Looking among 10 crystals of space group Imm2 for a volume per atom of 35.2 Å³ within 0.7 Å³. Volume per atom is calculated for one candidate at a time, with PBE in GPAW 26.7.0.

Mean atomic mass, already known, for each candidate:

\begin{tabular}{lr}
\hline
candidate & mean atomic mass (u) \\
\hline
TiAl2Ru2W & 81.3 \\
ScPb2BiO6 & 76.4 \\
Ti2AlAs & 49.4 \\
GeSb2Te2Se2 & 104.2 \\
Ga3SbAs2 & 80.1 \\
Cd3TeSe2 & 103.8 \\
CaZrSi2Ge2 & 55.5 \\
HfSi4C5 & 35.1 \\
MnCd4Te5 & 114.3 \\
B3SbP2 & 36.0 \\
\hline
\end{tabular}

In earlier results for crystals of space group Imm2, the volume per atom is mostly larger when the mean atomic mass is higher. This is used to pick candidates.

Beginning with GeSb2Te2Se2, the result is 30.4 Å³. The value lies below the target, and a candidate with a higher mean atomic mass is taken: MnCd4Te5 (114.3 u), which gives 34.9 Å³. This is the crystal sought, found after two runs.